It is to be determined at which pressure a lattice parameter c of 7.6054 Å ± 0.0060 Å is obtained for Co4Si3Ge (R3). PET-OMAD-S+D3(BJ) calculations are run in UPET for this. The runs are restricted to 0, 3, 6 and 12 GPa.

The first run is made at 0 GPa, and 7.6218 Å is obtained.

It is known that pressure usually shortens the lattice parameters. With the current value too high, the search was therefore moved to 6 GPa, which gave 7.5621 Å.

Linear estimation from the last two runs points to about 1.6 GPa, so 3 GPa is used as the nearest setting. This yields 7.5909 Å.

A setting that meets the tolerance was not found. The results at 0 GPa and 3 GPa, which are neighbours among the available settings, lie on either side of 7.6054 Å, and the one at 3 GPa is closest, with 7.5909 Å. By linear interpolation, 7.6054 Å would be reached at about 1.6 GPa.